In this part I wanted to find out at which share of Li replaced by Ag the linear thermal expansion coefficient at 300 K of Li (fcc) reaches 17.35 ×10⁻⁶/K, within 0.80 ×10⁻⁶/K. To answer this I ran calculations with PBEsol in VASP. I could only run the calculations at 0, 25, 75 and 100 %.

At 75 %, where I began, the value came out as 18.78 ×10⁻⁶/K.

Since the result was too high and a single run did not show the direction, I ran a second calculation at 100 %, which gave 16.81 ×10⁻⁶/K.

That is close enough to the target of 17.35 ×10⁻⁶/K, and the search ended after two runs.